## MgZnF4 (P-42_1m): finding the share of F replaced by H for a given band gap

The task is to find the share of F replaced by H at which MgZnF4 (P-42_1m) has a band gap of 6.3 eV, within 0.1 eV. The runs use r2SCANh in VASP 6.6.1. The atomic positions and cells were relaxed with PBE before this step. The set of possible settings is fixed. It consists of 0, 12.5, 62.5 and 75 %.

The first run is at 0 %. It gives 6.6 eV. A value that is too high at an end setting leaves one direction open. The search takes that direction. 62.5 % gives 3.7 eV. Between 0 % and 62.5 % the value crosses the target. The run at 12.5 % gives 6.3 eV. The target was 6.3 eV. This result is within the tolerance, so the search ends.